Adjusting the mean nearest-neighbour distance of Ti6AlSiC4 (P-6m2) by biaxial strain in the (0001) plane

Calculations with PET-OMat-S in UPET are carried out at several settings of biaxial strain in the (0001) plane in order to determine where the mean nearest-neighbour distance of Ti6AlSiC4 (P-6m2) reaches 2.251 Å, within 0.001 Å. Calculations are available only at the following settings: 0, +1, +2 and +3 %.

Starting at 0 %, the value obtained is 2.223 Å.

The present value is too low. As stretching a crystal usually moves its atoms apart, the appropriate next setting is +2 %. The calculation at this setting gives 2.242 Å.

Fitting a straight line to the two most recent runs gives an estimate of about +2.9 %. The nearest setting that can be used is +3 %, where the result is 2.251 Å.

The deviation from 2.251 Å is within the tolerance. The search is therefore complete after three runs.